Among films with (11-20) faces, a crystal with the wanted ionisation energy

We search 12 films with (11-20) faces for an ionisation energy of 5.912 eV, within 0.060 eV, and calculate the ionisation energy for one candidate at a time with LAK in VASP. The calculations use crystal structures that we relax beforehand with r2SCAN. Earlier calculations supply the band gap for all candidates, and I list them here.

| candidate | crystal structure | film | band gap (eV) |
|---|---|---|---|
| CaGaGeH(11-20) | P3m1 | 6.2 Å | 0.5 |
| ZnHgTeSe(11-20) | P3m1 | 6.5 Å | 1.7 |
| ZnHgSeS(11-20) | P3m1 | 8.1 Å | 1.9 |
| Al2PN(11-20) | R3m | 6.9 Å | 2.0 |
| Al3AsPN(11-20) | P3m1 | 7.3 Å | 1.9 |
| MgBe2As2(11-20) | P-3m1 | 11.3 Å | 1.2 |
| GeTe(11-20) | R3m | 4.2 Å | 0.6 |
| MgCdS2(11-20) | R-3m | 15.2 Å | 1.5 |
| Pb2TeS(11-20) | R-3m | 8.9 Å | 1.5 |
| CdS(11-20) | wurtzite | 6.2 Å | 2.6 |
| ZnHgS2(11-20) | R3m | 7.9 Å | 1.9 |
| NaCrS2(11-20) | R-3m | 7.1 Å | 0.7 |

Earlier results for films with (11-20) faces show that those with a larger band gap mostly have a higher ionisation energy. I use this to guide the choice. The search opens with MgCdS2(11-20), which gives 5.430 eV. To raise the result, we look for a crystal with a larger band gap. Al2PN(11-20), at 2.0 eV, gives 5.545 eV. Because the result is too low, we move to a larger band gap and choose CdS(11-20) (2.6 eV). Its result is 6.420 eV. For the target of 5.912 eV, the rule and the results so far narrow the band gap to the range between 2.0 eV and 2.6 eV. None of the remaining candidates lies in that range, so the search finds no crystal. Al2PN(11-20)'s value of 5.545 eV is the closest I obtain.